Among 11 crystals of space group Fm-3m, the aim was to find one with a density of states near the Fermi level of 0.51 states/eV per atom within 0.02 states/eV per atom. The density of states near the Fermi level was calculated for one candidate at a time with PBE in VASP 6.6.1.

The mean nearest-neighbour distance of each candidate, known from earlier calculations, is listed below.

```
candidate,mean nearest-neighbour distance (Å)
NbW3,2.78
Ni7Pd,2.54
Cs2ZnMoF6,2.38
LiOsGe2O6,2.06
Cs2NaMnF6,2.26
Li3Cd,2.88
ZnRePb2O6,2.13
K3ErI6,3.34
W3Mo,2.75
TaRuPb2O6,2.17
Y2AlFeO6,2.01
```

Earlier results for crystals of space group Fm-3m had shown a tendency for those with a larger mean nearest-neighbour distance to have a higher density of states near the Fermi level as well, and the search made use of this. For Ni7Pd, the first crystal calculated, the result was 1.67 states/eV per atom. As the last result was too high, the search moved to a smaller mean nearest-neighbour distance and took Y2AlFeO6 (2.01 Å), giving 0.40 states/eV per atom. A linear estimate from the two most recent results put the target near a mean nearest-neighbour distance of 2.06 Å. The closest remaining candidate was LiOsGe2O6, with 2.06 Å, which yielded 0.31 states/eV per atom. The result of LiOsGe2O6 did not follow the expected trend and moved away from the target. This indicated that the mean nearest-neighbour distance did not account for everything, and the search proceeded. Since the value fell short of the target, the next candidate had a larger mean nearest-neighbour distance. This was Cs2NaMnF6 (2.26 Å), which gave 0.50 states/eV per atom. With this result, the crystal that was looked for had been found.